Searching crystals that contain cadmium for a crystal with a wanted volume per atom

Which of 11 crystals that contain cadmium has a volume per atom of 26.0 Å³, within 0.3 Å³? We calculate the volume per atom one candidate at a time with PBEsol in VASP 6.6.1.

We list the known mean atomic mass for each candidate here.

```
candidate           mean atomic mass (u)
CdTe (CsCl type)                  120.00
CdSe (P4_2/mmc)                    95.69
ZnCdTeSe (Pmn2_1)                  96.09
CdTe (zinc blende)                120.00
CdSe2 (fluorite)                   90.12
ZnCd7S8 (P3m1)                     69.30
ZnCdTe2 (R3m)                     108.25
ZnCd2Se3 (P3m1)                    87.85
CdSe (P6_3mc)                      95.69
KCd3 (Fm-3m)                       94.08
CdSe (I-4m2)                       95.69
```

Earlier results for crystals that contain cadmium show that those with a higher mean atomic mass mostly have a larger volume per atom, which guides our choice among them.

1. The first result, for CdSe2, is 23.9 Å³.
2. The value is too low, and ZnCdTeSe, having a higher mean atomic mass of 96.09 u, is therefore examined. It gives 28.0 Å³.
3. By a linear estimate the target lies at a mean atomic mass of about 93.18 u. KCd3 (94.08 u) is the nearest candidate left and gives 25.9 Å³.

This crystal is the one we were looking for, and the search ends here after three runs.